Search over strain along [100] under uniaxial stress for a target uniaxial stress in Ga2In3Sb5 (Cm)

Using PBEsol in VASP 6.6.1, the strain along [100] under uniaxial stress is varied until the uniaxial stress of Ga2In3Sb5 (Cm) lies within 0.20 GPa of −0.89 GPa. Runs are possible at -2.4, -1.2, +1.2 and +2.4 % only, so the answer has to be one of these settings.

With the setting at +1.2 %, the first result is 0.93 GPa.

It is known that more stretching needs more tensile stress. With the current value too high, this points to −1.2 %, and the result there is −0.80 GPa.

That result lies close enough to −0.89 GPa, so no further run is needed.